**Biaxial strain in the (001) plane needed for Li4ZrTiSi2O10 (P4mm) to reach a target effective hole mass**

The task was to find the biaxial strain in the (001) plane at which the effective hole mass of Li4ZrTiSi2O10 (P4mm) reached 1.570 mₑ, within 0.007 mₑ. This was determined with PBEsol calculations in Quantum ESPRESSO. No runs could be made outside the settings -2.4, -1.2, 0, +1.2 and +2.4 %.

A first calculation at +1.2 % returned 1.502 mₑ.

The result fell short of the target, and a single run did not show which way to go. A second run at 0 % gave 1.524 mₑ.

By linear estimate from the two latest runs, the target lay near -2.5 %. The next run used -2.4 % and gave 1.592 mₑ.

A straight-line estimate through the last two results gave roughly -1.6 %. Rounded to the nearest available setting, -1.2 %, this yielded 1.555 mₑ.

Although 1.570 mₑ fell between the results for -2.4 % and -1.2 %, neither was within the tolerance, and these two settings were adjacent. The closest run was -1.2 %, which gave 1.555 mₑ. By linear interpolation, the target corresponded to about -1.7 %.